For Ga3In4Sb4As3 (Cm), the lattice parameter c depends on the pressure. Runs with PET-OMat-S in UPET 0.3.1 find the pressure that gives 10.610 Å, within 0.020 Å. Calculations can be done at 0, 1.5, 3 and 4.5 GPa and at no other setting.

Start at 0 GPa. The run gives 10.819 Å.

The value is too high. We know that pressure usually shortens the lattice parameters. So we move to 1.5 GPa. The result is 10.705 Å.

From the last two runs, a straight line puts the target at about 2.8 GPa. At 3 GPa, the closest setting, the run gives 10.607 Å.

This is close enough. The search stops.